Screening crystals of space group I-42d by their elastic constant C33

We want a crystal with an elastic constant C33 of 60.43 GPa, give or take 4.00 GPa, from a set of 9 crystals of space group I-42d. Each candidate gets its own SevenNet-l3i5 calculation in SevenNet 0.13.0. Here is the volume per atom of each candidate, from earlier calculations.

```
candidate,volume per atom (Å³)
CdSnAs2,29.49
MgHfAs2,28.05
CdSiSb2,31.37
MgSiAs2,24.10
CuGeP2,19.15
MgSiP2,21.22
MgSiN2,10.80
Mg2GeO4,12.53
In2SnTe,38.64
```

Earlier results for crystals of space group I-42d show that those with a larger volume per atom mostly have a lower elastic constant C33. We use this to choose the next candidate. We start with MgSiP2 and get 81.21 GPa. The result is too high. We move to MgHfAs2, whose volume per atom is larger at 28.05 Å³, and get 67.67 GPa. Drawing a straight line through the last two results, the target should lie near a volume per atom of 31.70 Å³. The closest remaining candidate is CdSiSb2 (31.37 Å³), which gave 50.33 GPa. The linear estimate is a volume per atom of about 29.44 Å³. CdSnAs2, whose volume per atom is 29.49 Å³, comes nearest and gives 62.53 GPa. This crystal meets the target, and we stop.